# Tuning the in-plane stress of MoSiC (I4mm) by biaxial strain in the (001) plane

At which biaxial strain in the (001) plane does the in-plane stress of MoSiC (I4mm) come to 2.5 GPa, within 0.5 GPa? Calculations with PBE, run in SIESTA 5.4.2, are used to settle this. Runs are possible only at the following settings: -1.6, -0.8, +0.8 and +1.6 %.

Starting at -1.6 %, the workflow obtains -5.3 GPa. The value obtained so far is too low. Because more stretching needs more tensile stress, the search moves to +0.8 %, which gives 2.5 GPa. The value is close enough to the target, and the workflow ends the search at this point.